## A search for minimum direct gap among crystals that contain nitrogen

Target: a minimum direct gap of 0.40 eV, within 0.07 eV. Candidates: 9 crystals that contain nitrogen. Method: PW91 in VASP 6.6.1, one calculation per candidate. Before these calculations, the crystal structures were relaxed with PBEsol. Already known for all candidates is the mean atomic mass, listed below.

| candidate | structure | mean atomic mass (u) |
|---|---|---|
| Sc4GaInN6 | Pm | 37 |
| Si2N2O | Cmc2_1 | 20 |
| Sc4AlInN6 | Pm | 34 |
| Sn3N4 | P31c | 59 |
| InAlN2 | I-42d | 42 |
| ScAlN2 | C2/m | 25 |
| AlGaIn4N6 | P3m1 | 53 |
| Ti2N2O | Cmc2_1 | 28 |
| NaScZn4N4 | P2/m | 39 |

Previous results for crystals that contain nitrogen point to a simple pattern. Where the mean atomic mass is higher, the minimum direct gap is mostly smaller, and the search follows that.

The search opens with Si2N2O, and the result is 5.01 eV. The result is above the target. Moving to a higher mean atomic mass, we try Sn3N4 (59 u), which gives 0.39 eV. This crystal meets the target, so the search is done.